**Finding the biaxial strain in the (100) plane that gives TiVSi4 (F222) a set volume per atom**

The volume per atom of TiVSi4 (F222) depends on the biaxial strain in the (100) plane. We look for the setting that gives 13.500 Å³, within 0.040 Å³. Each run uses PBE in SIESTA 5.4.2. Only a fixed set of settings is available: -2, -1, 0, +1 and +2 %.

The first run, at +2 %, gives 13.975 Å³.

Physics points the way here: stretching a crystal usually gives it more volume. With the value too high, we pick 0 %. The result is 13.522 Å³.

This meets the target of 13.500 Å³. The search ends.